## Tuning the density of Co2Ir (CdI2 type) by biaxial strain in the (0001) plane

At what biaxial strain in the (0001) plane does the density of Co2Ir (CdI2 type) reach 13.49 g/cm³, within 0.02 g/cm³? Calculations with MACE-MPA-0 in MACE were used to find out. Calculations are available only at the following settings: 0, +0.8, +1.6 and +2.4 %.

At 0 %, the starting point, the result is 13.79 g/cm³. The value so far is too high. Since stretching a crystal usually lowers its density, the next setting to try is +0.8 %, which gives 13.64 g/cm³. A straight line through the last two runs reaches the target at about +1.60 %. The nearest available setting is +1.6 %, which gives 13.49 g/cm³. The search is finished: the result lies within the tolerance, reached in three runs.